We look for the pressure at which AlGa3O6 (Cm) has a lattice parameter c of 5.748 Å, within 0.004 Å. All runs use SevenNet-0 in SevenNet. The available settings are limited to 0, 2, 4 and 8 GPa.

Starting at 0 GPa gives 5.817 Å. It is known that pressure usually shortens the lattice parameters. With the value too high, the next setting is 4 GPa, and it gives 5.779 Å. The last two runs, joined by a straight line, point to about 7.3 GPa. The nearest setting available is 8 GPa, which gives 5.747 Å. The target, 5.748 Å, is met within tolerance. Search complete.